The target was a mean nearest-neighbour distance of 1.8057 Å for SnSiO4 (P2_1/c), within 0.0010 Å, reached by varying the biaxial strain in the (001) plane. The calculations used PBEsol in VASP 6.6.1. Runs were possible only at -2.4, -1.2, 0, +1.2 and +2.4 %.

Run 1 was made at 0 % and gave 1.8221 Å. The value so far was too high. Since stretching a crystal usually moves its atoms apart, the next run used −1.2 %, which gave 1.8172 Å. The last step went the right way but not far enough, so the next run was at −2.4 %. It gave 1.8050 Å. The result fell inside the tolerance, so no further runs were made. The search took three runs. By interpolation, the exact target of 1.8057 Å lay at about −2.33 %.